Searching films with (010) faces for a wanted ionisation energy

Here we ask which of 13 films with (010) faces comes within 0.06 eV of an ionisation energy of 5.71 eV. Calculations with PBE in Quantum ESPRESSO 7.5 are run for one candidate after another. Here are the values of band gap for the candidates, known from earlier calculations.

```
candidate         crystal structure    film  band gap (eV)
Ag2GeS3(010)                 Cmc2_1   3.5 Å            1.5
YSc2In2N5(010)                 Imm2   9.4 Å            1.3
ZnCd2Te2S(010)                   Cm   4.4 Å            2.1
CuSbS2(010)                    Pnma   3.8 Å            0.8
LaYO3(010)                   P2_1/m   7.6 Å            2.9
GeSnSb2Te5(010)                  Cm  12.4 Å            0.5
BaCSNCl(010)                 P2_1/m   7.0 Å            3.8
TaGaO4(010)                  Pmc2_1  15.0 Å            2.9
AlIn2Cu3O6(010)                C2/m   4.8 Å            0.3
Mg2Cd3Te4Se(010)                 Cm   4.6 Å            2.3
HfTi2Si3C6(010)                  Cm  14.5 Å            0.5
MgCd3O4(010)                     Cm   5.3 Å            1.2
BiSb3Te4S2(010)                  Cm   4.2 Å            1.5
```

For films with (010) faces, earlier results point to a simple trend: the band gap and the ionisation energy tend to rise together, so a larger band gap mostly means a higher ionisation energy. That trend guides our choice.

Starting with ZnCd2Te2S(010), we find an ionisation energy of 5.59 eV. The result is below the target. We therefore move to a larger band gap and try Mg2Cd3Te4Se(010) (2.3 eV), which gives 5.70 eV. With that, this crystal meets the target of 5.71 eV, and no further candidates need checking.